### GeS2 (P4_2/nmc): finding the biaxial strain in the (001) plane that gives a chosen volume per atom

For GeS2 (P4_2/nmc), the volume per atom depends on the biaxial strain in the (001) plane. Runs with PET-MAD-S 1.6+D3(BJ) in UPET 0.3.1 are used to find where it equals 22.0 Å³, within 0.1 Å³. The settings open to calculation are -4.5, -3, -1.5 and 0 %.

At 0 %, the calculation yields 22.4 Å³. At this stage the value is too high. Because stretching a crystal usually gives it more volume, the search moves to −3 %. The result is 21.6 Å³.

A straight line through the last two runs reaches the target at about −1.5 %. The nearest available setting is −1.5 %, and it gives 22.0 Å³. The tolerance is satisfied. The search therefore ends.